The share of Gd replaced by Y is sought at which the volume per atom of GdScO3 (Pnma) comes to 12.05 Å³, within 0.01 Å³. The volume per atom is calculated with PBEsol in the unnamed code. Runs can be made only at 0, 25, 50, 75 and 100 %.

First run, at 50 %: 12.18 Å³. The value is too high. One run does not give the direction, so a second run follows at 25 %: 12.24 Å³. The last step went the wrong way, so 100 %, on the other side, is next. It gives 12.05 Å³. This is close enough to the target, and the search ends here after three runs.

Each run described above appears below, listed in the order it was made.

```
share replaced (%),volume per atom (Å³)
50,12.18
25,12.24
100,12.05
```